## Setting the biaxial strain in the (0001) plane so that LaGaO3 (R-3c) has the required band gap

Task: determine the biaxial strain in the (0001) plane for which the band gap of LaGaO3 (R-3c) equals 3.0 eV to within 0.1 eV, using revTPSS calculations in VASP 6.6.1. The crystal structures had previously been relaxed with PBE. The runs are restricted to -1.2, 0, +1.2 and +2.4 %, and no other settings are available.

At 0 % the result is 3.5 eV.

Too high, but the direction cannot be judged from one point. A second run at +1.2 % gives 3.2 eV.

A linear estimate from the last two runs puts the target near +2.0 %. We take the closest setting, +2.4 %, and obtain 3.0 eV.

The result agrees with the target of 3.0 eV within the tolerance, so no further runs are needed.